# Looking through crystals of space group R3m for the target effective hole mass

This search covers 11 crystals of space group R3m. The aim is an effective hole mass of 1.365 mₑ, within 0.060 mₑ, calculated with PBEsol in GPAW 26.7.0, one crystal after another. Earlier calculations supply the band gap of the candidates. They appear in the following table.

```
candidate,band gap (eV)
AgBiTeSe,0.51
Rb2TeBr3Cl3,2.12
KAsCO,2.75
Cs2SnI3Cl3,0.78
AlBSbAs,0.60
Cu3TeS3Cl,0.73
CsGeCl3,1.00
Cs2TeBr3Cl3,2.22
BeHgS2,0.85
ZrTiGe2O6,2.39
Mg2SeS,2.61
```

Earlier results for crystals of space group R3m show that those with a larger band gap mostly have a larger effective hole mass. This guides the choice of candidates.

We start with Mg2SeS and get 0.565 mₑ.

Too low. We pick KAsCO with a larger band gap of 2.75 eV and obtain 1.344 mₑ.

This is the crystal we want, and the search ends.